# Screening crystals of space group P2_1/m for a target band gap

Worked exercise: from a list of 11 crystals of space group P2_1/m, identify one with a band gap of 1.45 eV, give or take 0.20 eV. The calculations use MS2 in VASP 6.6.1 and are done one by one. All geometries were taken from earlier relaxations with PBEsol.

The mean atomic mass of each candidate is already known and is given in the table below.

```
candidate  mean atomic mass (u)
AgBi2S3Br                100.27
PtIrSiGe                 122.00
NiPtGe2                   99.76
GeSnO4                    42.56
Si2GeN4                   26.40
Ge2SnN4                   45.71
NaHO                      13.33
Pt2SiGe                  122.72
Ni2SiGe                   54.53
ZrHfO4                    55.62
CsKPbO3                   71.20
```

We are guided by earlier results for crystals of space group P2_1/m: within this group, a higher mean atomic mass mostly goes with a smaller band gap.

The search opens with Ni2SiGe, which gives 0.00 eV. Too low, so a lower mean atomic mass is wanted. We take Si2GeN4 (26.40 u), which yields 3.92 eV. A linear estimate from the last two results points to a mean atomic mass of roughly 44.12 u. Among those not yet tried, GeSnO4 lies nearest with 42.56 u, and we obtain 1.67 eV. Drawing a straight line through the two most recent results, we expect the target near a mean atomic mass of 44.14 u. The closest remaining candidate is Ge2SnN4, at 45.71 u, which yields 1.37 eV. This crystal is therefore the one we wanted, found after four runs.